Which of 12 crystals of space group P3m1 has a minimum direct gap of 3.3 eV, to within 0.1 eV? The minimum direct gap is calculated with r2SCAN+D3(BJ) in VASP, one candidate at a time. Geometries come from an earlier relaxation with PBEsol.

The table lists the mean atomic mass of each candidate, which is already known.

```
candidate   mean atomic mass (u)
Ge5PbC6                    53.53
Cd6Te2SeS3                 92.07
Al3As2P                    43.63
Al2SbP                     51.67
Sn5PbC6                    72.73
Sr2PH                      51.81
Al3AsP2                    36.30
Si5PbC6                    34.97
SiC                        20.05
AlInAsP                    61.92
Cd8SeS7                    75.17
AlInSbP                    73.63
```

Earlier results suggest a rule for crystals of space group P3m1. Those with a higher mean atomic mass mostly show a smaller minimum direct gap, and the next candidate is picked accordingly.

Al3AsP2 is calculated first and gives 2.9 eV. Below the target, so the search moves to a lower mean atomic mass. Si5PbC6, with 34.97 u, gives 1.3 eV. The result for Si5PbC6 moved away from the target, against the rule of thumb. So mean atomic mass is not all that counts. The search continues. Since the value is too low, SiC is chosen for its lower mean atomic mass of 20.05 u. Its result is 3.3 eV. Having found the crystal that meets the target, the search stops after three runs.